For FeCoNi2 (Cmmm), the volume per atom depends on the biaxial strain in the (010) plane. Using PBEsol in VASP 6.6.1, we search for the biaxial strain in the (010) plane that gives 10.695 Å³, within 0.008 Å³. Consider only -0.5, 0, +0.5 and +1 %, since runs at any other setting are not possible here.

The run at -0.5 % returns 10.535 Å³. The current result is too low. It is known that stretching a crystal usually gives it more volume. The search therefore moves to 0 %, which gives 10.589 Å³. From the last two runs, a linear estimate gives +0.98 %. The run at the nearest setting, +1 %, yields 10.691 Å³. The value is accepted. In total, three runs were made.